Among 13 crystals of space group Pm-3m, the aim is to find one whose mean nearest-neighbour distance is 2.6822 Å, within 0.0300 Å. Each candidate is calculated in turn with rSCAN using GPAW 26.7.0. For each candidate, the mean atomic mass is already known:

```
candidate,mean atomic mass (u)
Ba3PbO,127.04
Sr3PbO,97.21
Ca3SbAs,63.38
As,74.92
Rb3KF4,46.44
S,32.06
LaAl6,42.97
YGa6,72.46
Se,78.97
Mg3AsN,32.37
Mg3PN,23.58
Mg3SbN,41.74
Ge,72.63
```

Earlier results for crystals of space group Pm-3m show that those with a higher mean atomic mass mostly have a larger mean nearest-neighbour distance. This guides the choice of the next candidate.

The first candidate is Rb3KF4, with a mean nearest-neighbour distance of 2.7715 Å.

To bring the value down, a crystal with a lower mean atomic mass is chosen: Mg3AsN, at 32.37 u. It gives 2.2757 Å.

A linear estimate places the target at a mean atomic mass of about 43.91 u. The nearest candidate still available is LaAl6, with 42.97 u, and its result is 2.6797 Å.

That matches the target of 2.6822 Å, and the search stops with this crystal.